At which share of Rb replaced by Ag does RbBr (rock salt) have a Poisson's ratio of 0.3125, within 0.0060? This is determined with PBEsol calculations in VASP. The answer must come from runs at 0, 25, 75 and 100 %, since these are the only settings that can be computed.

The search begins at 100 %, with a result of 0.4062. The first run already used a setting at the end of the range, and its value came out too high. That leaves only the settings on one side of it, so the next run uses 25 %. It gives 0.3143. The target is met within the tolerance, which ends the search.